The strain along [1-100] under uniaxial stress required for a chosen transverse strain in Ga3In3AsP5 (P3m1)

The problem is to find the strain along [1-100] under uniaxial stress at which the transverse strain of Ga3In3AsP5 (P3m1) reaches -0.493 %, within 0.050 %. Calculations with r2SCAN in VASP are used to answer it. Runs may be carried out at -2, -1, +1 and +2 %, and at no other settings.

At -2 %, the initial run gives 0.501 %. As the value found so far is too high and a crystal that is stretched in one direction usually shrinks across it, the search continues with +1 %. The result at this setting is -0.242 %.

A straight line through the last two runs reaches the target at about +2.0 %. The nearest available setting is +2 %, which gives -0.483 %. This lies within the tolerance of the target, and the search ends here after three runs.